# Finding the strain along [001] under uniaxial stress at which AlP (zinc blende) reaches a target minimum direct gap

Target: a minimum direct gap of 4.13 eV for AlP (zinc blende), with a tolerance of 0.01 eV. We vary the strain along [001] under uniaxial stress and calculate each case with G0W0@PBE in VASP. Before these calculations, the structures had been relaxed with PBEsol. Any run has to use one of 0, +0.8, +1.6 and +2.4 %. Settings in between are not available.

The first calculation is at 0 %, and it gives 4.22 eV. The first run used an end of the available range and gave a value above the target. Only settings on one side remain, so +0.8 % is run next. It gives 4.17 eV. From the last two runs, a straight line gives about +1.44 %. Closest available is +1.6 %, which gives 4.13 eV. That lands within the tolerance around the target 4.13 eV, and we stop.